Which of the films with (110) faces meets a target electron affinity

One at a time, 11 films with (110) faces are calculated with PBEsol in Quantum ESPRESSO until one reaches an electron affinity of 4.479 eV, within 0.100 eV. Before these calculations, all structures had been relaxed with PBE. Earlier calculations provide these band gaps for the candidates:

```
candidate	crystal structure	film	band gap (eV)
BP(110)	–	10 Å, P at the surface	0.421
SiO2(110)	I-4	18.8 Å	3.797
CsH(110)	CsCl type	8.2 Å	2.118
HgSe(110)	zinc blende	6.6 Å	0.620
AlP(110)	zinc blende	9.7 Å	0.958
Cd5Te3S2(110)	–	12 Å, S at the surface	0.744
LiNO2(110)	Imm2	13.9 Å	2.012
MgSiN2(110)	I-42d	9.8 Å	2.572
PbSe(110)	rock salt	13.1 Å	0.900
Y2Si2O7(110)	C2/m	16.3 Å	4.210
InCuSe2(110)	I-42d	4.2 Å	1.211
```

In earlier results for films with (110) faces, those with a larger band gap mostly have a smaller electron affinity. The choice of candidate follows this trend.

First calculated is PbSe(110): 3.864 eV. Too low, so the search moves to a smaller band gap and takes BP(110) (0.421 eV), which yields 5.166 eV. Linear estimate: a band gap of about 0.674 eV. Nearest remaining candidate: HgSe(110), at 0.620 eV, giving 4.753 eV. Above the target. Next is Cd5Te3S2(110), whose band gap is larger at 0.744 eV, giving 4.704 eV. The search closes here. From the results and the rule used to pick candidates, the wanted band gap lies between 0.744 eV and 0.900 eV, and none of the untried crystals has a value in that range. Closest so far: Cd5Te3S2(110), with 4.704 eV.